### Target electron affinity of SbAsTe2S (single layer) and the biaxial strain in its plane that yields it

For SbAsTe2S (single layer), we vary the biaxial strain in its plane until the electron affinity matches 4.605 eV within 0.030 eV. All runs use PBE+SOC in GPAW 26.7.0. The crystal structures come from a prior relaxation with PBE. The available settings are limited to -2, -1, 0, +1 and +2 %.

The search begins at 0 %, which gives 4.330 eV. The result lies below the target, so we probe -2 % to see which way the value moves. This run gives 4.043 eV. The last two runs define a straight line that meets the target at about +1.9 %. We therefore calculate at +2 %, the nearest option, which gives 4.622 eV. This lies within the tolerance of the target, and the search ends here.